Target: a density of states near the Fermi level of 1.03 states/eV per atom for Hf2Ge (I4/mcm), within 0.02 states/eV per atom. Setting varied: thickness of a film with (101) faces. Method: MS-B86bl in VASP 6.6.1. Keep in mind that the geometries come from an earlier relaxation with r2SCAN. Only the settings 4.1, 6.1, 8.2 and 10.2 Å can be used here, so any value in between has to be judged from these runs.

A first calculation at 10.2 Å returns 0.63 states/eV per atom. Starting from an extreme setting, the first result was too low. Settings on that side are exhausted by definition, so we move inward to 6.1 Å. The result there is 0.90 states/eV per atom. The last change helped but fell short. Pushing on to 4.1 Å yields 1.03 states/eV per atom. This falls inside the tolerance, so no further runs are needed. In total the search took three runs.